At which strain along [11-20] under uniaxial stress does the mean nearest-neighbour distance of Ba2SrTi3O9 (P-3m1) come to 2.1494 Å, to within 0.0010 Å? This is answered here by rigid-ion Morse calculations using LAMMPS. Runs are limited to the following settings: -3, -2, -1 and 0 %.

At -1 %, a value of 2.1414 Å is obtained.
Because stretching a crystal usually moves its atoms apart, a value that is too low indicates on which side the search should continue. Accordingly, 0 % is tried next, and 2.1492 Å is obtained.
The target of 2.1494 Å is thus reached within the tolerance, and the search ends here.